Among 11 crystals that contain nitrogen, we looked for one with a Young's modulus of 153.45 GPa, within 10.00 GPa. The Young's modulus was calculated with MACE-MPA-0 in MACE, candidate by candidate. We started from earlier results. The table gives the formation energy for each candidate.

```
candidate	structure	formation energy (eV/atom)
Sc2AlInN4	I4/mmm	-1.1156
YSc2In2N5	Cm	-0.9996
TaNb4N5	C2/m	-0.9511
Nb6CN2	P-31m	-0.7513
Nb3V2N5	Cm	-0.9464
AlGa2InAs2N2	Pc	-0.3045
CdGeN2	P3m1	0.2429
ZrHfNb2N4	Pmmm	-1.3715
Ta5Nb5N12	P321	-1.1473
GaIn2N3	Cm	-0.1059
ZrTa2CN2	Pm	-0.8626
```

The choice followed earlier results for crystals that contain nitrogen. In these, the Young's modulus was mostly lower where the formation energy was higher.

First came CdGeN2. Its Young's modulus was 105.70 GPa. The value fell short, so we moved to a lower formation energy. GaIn2N3, at -0.1059 eV/atom, gave 158.69 GPa. This was the one. It met the target of 153.45 GPa, and the search ended after two runs.